Which of 12 crystals of three elements reaches a band gap of 3.64 eV, within 0.20 eV, is settled by calculation. With PBE in CP2K 2026.2, the candidates are treated one at a time. For every candidate the mean atomic mass is already known, and the table below lists it.

| candidate | mean atomic mass (u) |
|---|---|
| Al2PN (Pmc2_1) | 24.74 |
| YSc2N3 (Cmcm) | 36.81 |
| LiNbO3 (C2/m) | 29.57 |
| Pb3SeS2 (P3m1) | 127.45 |
| AlIn3As4 (Cm) | 83.89 |
| YGa3Pt (I-4m2) | 98.63 |
| HfSiO4 (P2_1/m) | 45.10 |
| NiIrSi (half-Heusler) | 93.00 |
| ScGaO3 (P6_3/mmc) | 32.54 |
| NaYF4 (R-3m) | 31.31 |
| SnPbC2 (P3m1) | 87.48 |
| TiVGe4 (F222) | 64.89 |

Within crystals of three elements, earlier results show a higher mean atomic mass mostly paired with a smaller band gap, and this is what guides the choice here.

For SnPbC2, the first candidate, the calculation gives a band gap of 0.24 eV. Since the value is too low, the next candidate is YSc2N3, with a lower mean atomic mass of 36.81 u. Its result is 0.54 eV. This is too low, so the next candidate should have a lower mean atomic mass: LiNbO3, with a mean atomic mass of 29.57 u. It gives 3.64 eV. With this, the crystal that matches the target of 3.64 eV has been found.